The aim is to find the pressure at which AlGaB2N4 (R3m) has a basal-plane lattice thermal conductivity at 300 K of 52 W/(m K), to within 1 W/(m K). Calculations were performed with PBEsol using VASP 6.6.1. The search is restricted to the computed settings, namely 0, 3, 6 and 9 GPa.

The search begins at 0 GPa, where the result is 35 W/(m K). A value that is too low at the outermost setting leaves only one direction open. This was the outcome of the first run, and the search continued with 3 GPa, which gave 43 W/(m K).

On a straight line through the last two results, the target lies at approximately 6.4 GPa. At 6 GPa, the closest available setting, the value is 52 W/(m K). As the result falls within the tolerance, the search is complete.